Out of 9 crystals that contain bromine, which one comes to a heat capacity at 300 K of 25.7 J/(K·mol of atoms), within 0.1 J/(K·mol of atoms)? We check the candidates one after another with PBEsol in VASP. What we already know is the mean atomic mass of each crystal:

| candidate | mean atomic mass (u) |
|---|---|
| CuBr (wurtzite) | 71.72 |
| Rb4IBr3 (Pm-3m) | 88.56 |
| SrCa3Br2N2 (Pm) | 49.46 |
| InBr (Cmcm) | 97.36 |
| SrBrF (P4/nmm) | 62.17 |
| Ag2BrCl (P4/mmm) | 82.77 |
| Cu2IBr (P-4m2) | 83.47 |
| Cs3Br2Cl (P-3m1) | 99.00 |
| LiAg3Br4 (Pm-3m) | 81.27 |

For crystals that contain bromine, earlier results show that mean atomic mass and heat capacity at 300 K tend to rise together: a higher mean atomic mass mostly means a higher heat capacity at 300 K. We use this to pick the next candidate.

First up is Cu2IBr, and its heat capacity at 300 K is 24.6 J/(K·mol of atoms).

That falls short of the target, which points to a higher mean atomic mass. The choice is Cs3Br2Cl, with a mean atomic mass of 99.00 u, and it comes out at 27.3 J/(K·mol of atoms).

The last two results, joined by a straight line, reach the target at a mean atomic mass of about 89.80 u. Among the remaining crystals, Rb4IBr3 is nearest with 88.56 u, giving 26.3 J/(K·mol of atoms).

So the search closes without a find. To reach the target of 25.7 J/(K·mol of atoms), the guiding rule and the numbers gathered so far call for a mean atomic mass between 83.47 u and 88.56 u. None of the candidates left to try sits there, and the nearest value we saw was 26.3 J/(K·mol of atoms), for Rb4IBr3.